At which biaxial strain in the (100) plane does the mean nearest-neighbour distance of Ti3GeO8 (Cm) reach 1.912 Å, within 0.002 Å? Calculations with PET-OMat-S+D3(BJ) in UPET 0.3.1 answer this. We can run at -3, -1.5, 0, +1.5 and +3 % and at no other setting.

The first run, at -1.5 %, gives 1.901 Å. So far the result is too low, and stretching a crystal usually moves its atoms apart. The search therefore moves to 0 %, with 1.913 Å. That matches 1.912 Å within tolerance, so the search stops here, after two runs. Interpolation between the runs gives about -0.13 % for exactly 1.912 Å.